# Target surface energy in films that contain tungsten

Using LDA in SIESTA 5.4.2, the surface energy is calculated for candidates from 12 films that contain tungsten in turn until one lies within 0.10 J/m² of 3.34 J/m².

The mean nearest-neighbour distance of each candidate is known from earlier calculations and is listed below.

\begin{tabular}{lrrr}
\hline
candidate & crystal structure & film & mean nearest-neighbour distance (Å) \\
\hline
W2Mo(001) & Fmmm & 20.0 Å & 2.68 \\
SrW2O6(010) & C2/m & 17.6 Å & 1.94 \\
SrWO4(001) & I4\_1/a & 11.8 Å & 1.91 \\
TaW2(001) & Fmmm & 20.2 Å & 2.70 \\
WP(100) & Pnma & 5.7 Å & 2.42 \\
WO2(100) & rutile & 9.9 Å & 1.92 \\
WN(10-10) & wurtzite & 5.1 Å & 1.91 \\
TiWO4(001) & P-42\_1m & 11.6 Å & 1.91 \\
HfWO4(100) & P4/nmm & 3.5 Å & 1.97 \\
Nb2WMo2(100) & C2/m & 13.0 Å & 2.65 \\
IrWO4(010) & Cmmm & 13.4 Å & 1.94 \\
WMo2(001) & Fmmm & 20.0 Å & 2.67 \\
\hline
\end{tabular}

To steer the search, the trend from earlier results for films that contain tungsten is used. Where the mean nearest-neighbour distance is larger, the surface energy is mostly higher as well.

Starting with WN(10-10), the result is 1.72 J/m².

The value falls short of the target, so the search moves to a larger mean nearest-neighbour distance. WP(100), at 2.42 Å, gives 2.75 J/m².

The result is too low, so the next candidate has a larger mean nearest-neighbour distance: Nb2WMo2(100), at 2.65 Å. It gives 3.21 J/m².

To bring the value up, W2Mo(001) is calculated next, with a larger mean nearest-neighbour distance of 2.68 Å. It yields 3.75 J/m².

The value exceeds the target, so the search moves to a smaller mean nearest-neighbour distance. WMo2(001), at 2.67 Å, gives 3.36 J/m².

The result matches the target of 3.34 J/m² within the tolerance, so this crystal is the one sought.